Matching a wanted effective electron mass among crystals of space group C2/m that contain nitrogen

Which of 10 crystals of space group C2/m that contain nitrogen has an effective electron mass of 1.3 mₑ, within 0.1 mₑ? We calculate the effective electron mass of one candidate at a time with GLLB-SC in GPAW. Before these calculations, PBEsol relaxes the crystal structures.

From earlier calculations, the minimum direct gap of each candidate is known. The values are as follows.

| candidate | minimum direct gap (eV) |
|---|---|
| ScAl3N4 | 4.450 |
| GaIn3N4 | 1.506 |
| GaAl3N4 | 4.397 |
| HfSiGe4N8 | 2.140 |
| Al3BN4 | 4.952 |
| YAl3N4 | 3.628 |
| Si3Ge2SnN8 | 2.855 |
| Sc2AlN3 | 2.258 |
| NaN3 | 6.739 |
| Al3InN4 | 3.355 |

Earlier results for crystals of space group C2/m that contain nitrogen show that those with a larger minimum direct gap mostly have a larger effective electron mass as well. This trend guides the choice of candidates. For YAl3N4, the first candidate, the calculation returns 0.4 mₑ. The result falls short. The next candidate, NaN3, has a larger minimum direct gap of 6.739 eV and yields 1.4 mₑ. That matches the target of 1.3 mₑ, and the search ends after two runs.